Finding the strain along [001] under uniaxial stress at which B2AsN (P-4m2) reaches a target transverse strain

To answer at which strain along [001] under uniaxial stress the transverse strain of B2AsN (P-4m2) reaches 0.228 % within 0.040 %, runs with GFN1-xTB in tblite 0.8.0 are carried out. Within this work, runs are possible at -1.6, -0.8, +0.8 and +1.6 % and at no other settings.

A first run is made at -1.6 % and gives 0.414 %. It is known that a crystal that is stretched in one direction usually shrinks across it. With the present value too high, the next run therefore uses -0.8 %, which yields 0.203 %. Here the tolerance is met, and the search stops after two runs in total. Between the runs, interpolation places exactly 0.228 % at about -0.895 %.